Which of 11 crystals of three elements has a density of 6.7 g/cm³, to within 0.2 g/cm³? The density is calculated for one candidate after another with r2SCAN+D3(BJ)-ATM in the unnamed code. The mean atomic mass is already known for each candidate and is listed below.

\begin{tabular}{lr}
\hline
candidate & mean atomic mass (u) \\
\hline
Te2H16C11 (P-1) & 13.91 \\
NbAlO4 (Pbcn) & 30.65 \\
Na3AuI4 (R-3m) & 96.69 \\
WMoO4 (P-6m2) & 57.30 \\
HfTiN2 (Pmmn) & 63.59 \\
Zr4C3O (R-3m) & 52.12 \\
SnSiO4 (Cmmm) & 35.13 \\
Zn4SeS3 (P3m1) & 54.58 \\
H3SeC4 (P2\_1/c) & 16.25 \\
ZnCO3 (R-3c) & 25.08 \\
LiAgO (I4/mmm) & 43.60 \\
\hline
\end{tabular}

Guiding the choice is a rule from earlier results for crystals of three elements: a higher mean atomic mass mostly comes with a higher density.

Starting with Te2H16C11, the calculation gives 2.2 g/cm³. Too low. Next is WMoO4, whose mean atomic mass of 57.30 u is higher, with a result of 8.3 g/cm³. Joining the last two results by a straight line gives a mean atomic mass of about 45.92 u. LiAgO, with 43.60 u, is nearest among those left and yields 5.6 g/cm³. Next, Zr4C3O is chosen, since its mean atomic mass of 52.12 u lies nearest to the 49.18 u given by a straight line through the last two results. It gives 6.7 g/cm³. That matches 6.7 g/cm³ closely enough, so the search stops after four runs.